## Selecting from silver-doped crystals by change in volume per atom

Task: among 16 silver-doped crystals, find one whose change in volume per atom is −1.1 %, within 0.1 %. The change in volume per atom comes from EAM calculations in LAMMPS, done one at a time. The table below gives the distance to the site's neighbours of every candidate, taken from earlier calculations.

```
candidate	crystal structure	defect	mean distance to neighbours (Å)
TaAl5CuW	P4/mmm	Ag-doped, cell of 32 atoms	2.9123
MgAl7	R-3m	Ag-doped, cell of 32 atoms	2.9624
Pd	fcc	Ag-doped, cell of 27 atoms	2.7686
NiCu	P4/mmm	Ag-doped, cell of 32 atoms	2.5978
FeCo	CsCl type	Ag-doped, cell of 32 atoms	2.5450
TaWMo2	Heusler	Ag-doped, cell of 32 atoms	2.7907
Cu5Au2Pd	P4/mmm	Ag-doped, cell of 32 atoms	2.7192
PtMo3	Pm-3n	Ag-doped, cell of 32 atoms	2.8347
Ni5Pd	C2/m	Ag-doped, cell of 36 atoms	2.6270
FePd3	Cu3Au type	Ag-doped, cell of 32 atoms	2.7312
TiAu4	I4/m	Ag-doped, cell of 30 atoms	2.9188
CuAu	P4/mmm	Ag-doped, cell of 32 atoms	2.7873
Fe2CoNi2	I4/mmm	Ag-doped, cell of 25 atoms	2.6034
Cu	fcc	Ag-doped, cell of 27 atoms	2.6075
Au	bcc	Ag-doped, cell of 32 atoms	2.8426
AlPt	P2_13	Ag-doped, cell of 32 atoms	2.6888
```

Earlier results for silver-doped crystals show that those with a larger distance to the site's neighbours mostly have a smaller change in volume per atom. This guides the choice of the next candidate.

1. The first calculation, for Ag-doped Fe2CoNi2, gives 2.9 %.
2. Too high. The search moves to a larger distance to the site's neighbours and takes Ag-doped MgAl7 (2.9624 Å). Its result is −1.2 %.

This is the crystal the search was aiming for.